The aim was an electron affinity of 3.982 eV for InP (zinc blende), within 0.030 eV, by adjusting the thickness of a film with (110) faces. All runs were PBEsol calculations in Quantum ESPRESSO. The calculations can only be run at 4.2, 8.3, 12.5 and 16.6 Å.

At 4.2 Å, the starting point, the result was 3.683 eV.

The opening run took the setting at one limit of the range and fell short. Every remaining candidate therefore lay on one side, and 8.3 Å came next, giving 3.965 eV. This meets the target of 3.982 eV. The answer is therefore 8.3 Å, with 3.965 eV, found in two runs.